Setting the density of WMoS4 (R3m) by varying the biaxial strain in the (0001) plane

Which biaxial strain in the (0001) plane gives WMoS4 (R3m) a density of 6.25 g/cm³, allowing 0.03 g/cm³? The answer comes from calculations with MACE-MPA-0+D3(BJ), run in MACE 0.3.16. Runs can only be done at -2.4, -1.2, 0, +1.2 and +2.4 %. Nothing in between is available.

The first run, at +2.4 %, gives 6.17 g/cm³. So far the result is too low. It is known that stretching a crystal usually lowers its density. This points to +1.2 % as the next setting, and it gives 6.30 g/cm³. No available setting meets the tolerance. The neighbours +1.2 % and +2.4 % bracket 6.25 g/cm³, and of these +1.2 % comes closest at 6.30 g/cm³. Linear interpolation puts the target near +1.7 %.